Setting the strain along [11-20] under uniaxial stress for a given transverse strain of RbAlSiO4 (P6_3)

The question is at which strain along [11-20] under uniaxial stress the transverse strain of RbAlSiO4 (P6_3) reaches 0.3 %, within 0.1 %. It is answered by PBE calculations in VASP. Runs can be performed at the following settings only: -3, -1.5, +1.5 and +3 %.

First, +1.5 % is tried. This gives -0.3 %. Because a crystal that is stretched in one direction usually shrinks across it, a value that is too low indicates on which side the next setting should lie. The setting -3 % was taken and yielded 0.6 %. From a straight line through the last two results, the target is expected near -1.5 %. The run is made at -1.5 % and gives 0.3 %. The target of 0.3 % is reached within the tolerance. No further settings were tried.